Goal: a Young's modulus of 98 GPa, within 2 GPa, among 9 crystals of space group Immm that contain sulfur. Method: PET-MAD-S 1.6 in UPET 0.3.1, applied to one candidate after another. The formation energy of every candidate is known from earlier calculations. Here they are.

| candidate | formation energy (eV/atom) |
|---|---|
| Ba2SrS3 | -2.476 |
| Hg2SnS3 | -0.227 |
| Pb5Se4S | -0.686 |
| Sn3Se2S | -0.415 |
| GaIn2S3 | -0.531 |
| Y3SeS2 | -2.206 |
| Cd3Se2S | -0.685 |
| Cd5Se4S | -0.674 |
| Pb3Se2S | -0.688 |

The trend holds within crystals of space group Immm that contain sulfur. Earlier results link a higher formation energy to a lower Young's modulus in most cases. So the formation energy guides the choice.

We calculate GaIn2S3 first. Its Young's modulus is 68 GPa. Below the target, so we move to a lower formation energy. Y3SeS2 (-2.206 eV/atom) yields 98 GPa. This is the crystal we wanted. No further candidates are needed.